This search finds the biaxial strain in the (100) plane for which Mg6ZnCdSe8 (Cmmm) reaches a band gap of 0.703 eV, with a tolerance of 0.008 eV. Runs use SCAN in VASP 6.6.1. Crystal structures were relaxed beforehand with LDA. Permitted settings for the runs are -1, -0.5, 0, +0.5 and +1 %. Intermediate values are not available.

The first run, at -0.5 %, gives 0.800 eV. The result exceeds the target. A second run at 0 %, to find the direction, gives 0.748 eV. The last two runs, joined by a straight line, meet the target at roughly +0.43 %. The next run is at +0.5 %: 0.699 eV. That meets the target within the tolerance. The search stops here after three runs.